Target: a density of 6.23 g/cm³ for MoSeS (P6_3mc), within 0.01 g/cm³. Variable: strain along [1-100] under uniaxial stress. Method: LDA in CP2K 2026.2. Only the following settings are available: -0.8, 0, +0.8 and +1.6 %.

A first calculation at 0 % yields 6.29 g/cm³. Because stretching a crystal usually lowers its density and the current value is too high, the next setting to try is +1.6 %. This yields 6.23 g/cm³. The tolerance is met. The search stops here.